**Solution: choosing among crystals of space group C2/m by effective hole mass**

The task is to find, among 13 crystals of space group C2/m, a crystal whose effective hole mass is 0.40 mₑ to within 0.04 mₑ. The effective hole mass is computed with PBE in the unnamed code, one crystal after another.

The table below lists the band gap for each candidate, taken from earlier calculations.

| candidate | band gap (eV) |
|---|---|
| AlGa2N3 | 0.74 |
| Mg4Zn3O7 | 2.07 |
| Sc3Al2N5 | 0.68 |
| Mg4Zn2CdO7 | 1.49 |
| ZrTiZn2O6 | 2.28 |
| KHf2BiO6 | 3.05 |
| KSn2BiO6 | 1.89 |
| Mg4Cd3O7 | 0.95 |
| Sc4Al3InN8 | 1.07 |
| KTi2BiO6 | 2.57 |
| Si3Ge2 | 0.52 |
| Zn6GeO7 | 0.94 |
| Sr4NbAlO8 | 2.45 |

In earlier work on crystals of space group C2/m, crystals with a larger band gap mostly had a larger effective hole mass. We rely on this trend, within crystals of space group C2/m, to pick the next candidate.

1. Starting with KSn2BiO6, we find an effective hole mass of 1.38 mₑ.
2. The value exceeds the target, so AlGa2N3, with a smaller band gap of 0.74 eV, comes next and gives 0.67 mₑ.
3. The value exceeds the target. Next is Si3Ge2, with a smaller band gap, namely 0.52 eV. The calculation gives 0.16 mₑ.
4. Fitting a straight line to the last two results points to a band gap of about 0.62 eV. The nearest candidate left is Sc3Al2N5 with 0.68 eV, and we find 0.42 mₑ.

That makes it the crystal we set out to find.